At what biaxial strain in the (0001) plane does the volume per atom of WMo3SeS7 (P3m1) reach 18.95 Å³, within 0.04 Å³? Calculations with r2SCAN+rVV10 in the unnamed plane-wave code answer this question. The settings open to calculation are -1, 0, +1 and +2 %.

We begin at 0 %. The result is 18.38 Å³. The value so far is too low. It is known that stretching a crystal usually gives it more volume. The next setting is therefore +2 %, on the side this points to. It gives 18.97 Å³. The result falls within the tolerance around the target. The search is complete after two runs. The exact target of 18.95 Å³ would lie at roughly +1.93 %, by interpolation between the runs.